Calculations with HSE06 in VASP 6.6.1 search 9 crystals of space group C2 for a band gap of 5.4 eV, within 0.2 eV. One candidate is calculated at a time. Structure relaxation was done earlier, with PBEsol. For all candidates, the mean atomic mass is known in advance. The values are as follows.

| candidate | mean atomic mass (u) |
|---|---|
| NaLi3V4O12 | 22 |
| Ga2In4Sb3P3 | 88 |
| AlGa2In4As7 | 82 |
| LaScSi2O7 | 32 |
| GeC3O8 | 20 |
| HfSiO4 | 45 |
| GeSnSe2S2 | 69 |
| Cd2Cu3AgGe2Te8 | 106 |
| Fe2Cu2Te3S | 82 |

Among crystals of space group C2, a higher mean atomic mass mostly goes with a smaller band gap, according to earlier results. The search made use of this. The search starts with LaScSi2O7. The result is 6.7 eV. The result is above the target. So the next candidate has a higher mean atomic mass: HfSiO4, at 45 u. It gives 6.3 eV. A linear estimate from the last two results gives a mean atomic mass of about 74 u. The closest remaining crystal is GeSnSe2S2, at 69 u. Its result is 2.6 eV. Of the values computed in three runs, the one for HfSiO4 (6.3 eV) came closest. By those results and the search rule, the wanted crystal should have a mean atomic mass between 45 u and 69 u. No untried candidate falls there, so the search ends without a result.